Target minimum direct gap for CaTiSiO5 (C2/c): search over biaxial strain in the (100) plane

At which biaxial strain in the (100) plane does the minimum direct gap of CaTiSiO5 (C2/c) come to 2.875 eV, within 0.010 eV? Calculations with PBEsol in GPAW are used to answer this. Calculations are available only at the following settings: 0, +1.5, +3 and +4.5 %.

The first run, at 0 %, gives 3.166 eV. The first run used the extreme setting at one end of the available range, and its value was already too high. Only settings on one side of it could therefore bring the value down, and the next run used +1.5 %, which gave 3.090 eV.

A straight line through the last two runs reaches the target at about +5.7 %. The nearest available setting is +4.5 %, which gives 2.868 eV. This is within the tolerance, and the search was stopped after three runs.